We look for the pressure that brings the lattice parameter a of VMoSi3Ge (Amm2) to 4.4986 Å (tolerance 0.0020 Å), calculating with PET-OMAD-S in UPET. The calculations can be run at 0, 1.5, 3 and 4.5 GPa and at no other settings.

The search begins at 0 GPa, with a result of 4.5123 Å.
The current result is too high, and pressure usually shortens the lattice parameters. The search therefore moves to 1.5 GPa and obtains 4.4991 Å.
With this result inside the tolerance, the search is complete.